### Tuning the lattice parameter c of LuPO4 (I4_1/amd) by pressure

At which pressure does the lattice parameter c of LuPO4 (I4_1/amd) come to 5.930 Å, within 0.004 Å? Calculations with PBEsol, run in VASP 6.6.1, are used to settle this. The available settings are 0, 3, 6 and 12 GPa, and runs at any other setting are not possible.

At 0 GPa, the starting point, the result is 5.952 Å. The value obtained so far is too high. Because pressure usually shortens the lattice parameters, the search moves to 3 GPa, which gives 5.931 Å. With this, the target of 5.930 Å is met within the tolerance, and no further runs are needed.